SnO2 (rutile): minimum direct gap against strain along [110] under uniaxial stress

At what strain along [110] under uniaxial stress does the minimum direct gap of SnO2 (rutile) reach 1.050 eV, within 0.006 eV? To be settled by PBEsol calculations in GPAW 26.7.0. Only -0.8, 0, +0.8 and +1.6 % can be run, and nothing else is available.

Starting at +0.8 % gives 0.966 eV. That is below the target. With only one point the direction is unclear, so a second run at 0 %, giving 1.006 eV. A straight line through the last two runs reaches the target at about -0.88 %. Nearest available setting is -0.8 %, which gives 1.046 eV. Inside the tolerance, so search finished. Total: three runs.

Summary of the runs above, earliest first.

```
strain (%),minimum direct gap (eV)
0.8,0.966
0,1.006
-0.8,1.046
```